Finding a crystal with a wanted effective hole mass among crystals that contain silicon

Target: an effective hole mass of 0.710 mₑ, within 0.100 mₑ, among 11 crystals that contain silicon. Candidates are computed one by one using TPSS in VASP. The geometries come from an earlier r2SCAN relaxation.

From earlier calculations, the candidates have the following minimum direct gaps:

```
candidate,minimum direct gap (eV)
Si7PbC8 (Pm),0.968
Si7SnC8 (Cm),1.623
HfSi3S8 (C2/m),0.597
Si4Se7S (C2),2.738
HfSiO4 (R-3m),1.840
Mg4SiGeO8 (P3m1),4.242
Mg4TiSiO8 (P3m1),4.755
CdSi2SnO6 (C2/c),3.201
ZnSiN2 (R3m),0.772
MgSiP2O8 (Amm2),3.936
Si7GeC8 (Cm),2.225
```

Earlier results show that, for crystals that contain silicon, the effective hole mass is mostly larger when the minimum direct gap is larger. This guides which candidate comes next.

The search begins with Mg4TiSiO8, at 2.971 mₑ.

Too high. Next is HfSiO4, with the smaller minimum direct gap of 1.840 eV, giving 0.934 mₑ.

A straight line through the last two results puts the target at a minimum direct gap of about 1.519 eV. Closest among those left is Si7SnC8 (1.623 eV), which gives 0.682 mₑ.

This lies close enough to the target of 0.710 mₑ, which makes this crystal the answer.